The search determines the strain along [0001] under uniaxial stress at which the volume per atom of Mg2TiGeO6 (R3) reaches 10.21 Å³ to within 0.01 Å³, using rigid-ion Morse calculations in LAMMPS. The computed data cover only the settings -1, -0.5, 0, +0.5 and +1 %.

The first run, at −1 %, gives 10.18 Å³. The value so far is too low. Since stretching a crystal usually gives it more volume, the next run uses −0.5 %, which gives 10.21 Å³. The result matches the target of 10.21 Å³ within the tolerance, so the search ends after two runs.